At which biaxial strain in the (0001) plane does the volume per atom of ReSnSe2S2 (P3m1) come to 20.85 Å³, within a tolerance of 0.04 Å³? To answer this, a series of r2SCAN+D3(BJ) calculations was run in VASP. Calculations are available only at -3, -2, -1 and 0 %, so the answer can be given only in terms of these settings.

The search begins at 0 %, where the calculation yields 21.50 Å³. The present value is too high. Given that stretching a crystal usually gives it more volume, the appropriate step is towards -1 %, and the run at that setting returned 21.16 Å³.

From a straight line through the last two results, the target should be reached at about -1.9 %, and the run at the nearest available setting, -2 %, yields 20.85 Å³. With this value inside the tolerance, the search is complete, having taken three runs in total.